### Screening crystals with the rock-salt structure by lattice parameter a

The goal is a lattice parameter a of 5.6636 Å, within 0.0900 Å. There are 12 crystals with the rock-salt structure to choose from, and each is calculated with MACE-MPA-0 in MACE only when needed. For every candidate, the mean atomic mass is already available:

```
candidate  mean atomic mass (u)
CsF                        76.0
CrN                        33.0
PdS                        69.2
DyAs                      118.7
EuSe                      115.5
PbTe                      167.4
CsCl                       84.2
CsBr                      106.4
NaH                        12.0
InAs                       94.9
SrS                        59.8
YS                         60.5
```

Among crystals with the rock-salt structure, earlier results show that a higher mean atomic mass mostly goes with a larger lattice parameter a. We use this to choose the next candidate.

As a first candidate, EuSe gives 6.1224 Å. The result is too high, so the search moves to a lower mean atomic mass. For InAs, with 94.9 u, the value is 5.7200 Å. That is within the tolerance, so this crystal is the answer, found after two runs.